Target: a mean nearest-neighbour distance of 2.0628 Å for BaTiO3 (R3m), within 0.0010 Å. Setting: biaxial strain in the (11-20) plane. Method: LDA in GPAW. Calculations are available only at -1.6, -0.8, 0, +0.8 and +1.6 %.

At −0.8 %, the result is 2.0664 Å.
This is too high. One run does not show which way to go. A second run at −1.6 % gives 2.0677 Å.
A straight line through the last two runs reaches the target at about +1.42 %. The nearest available setting is +1.6 %. It gives 2.0483 Å.
The target lies between the results at −0.8 % and +1.6 %. The next run, at +0.8 %, gives 2.0542 Å.
Drawing a straight line through the last two results points to about −0.37 %. At the nearest setting, 0 %, the result is 2.0621 Å.
This value is close enough to 2.0628 Å. The search is complete after five runs.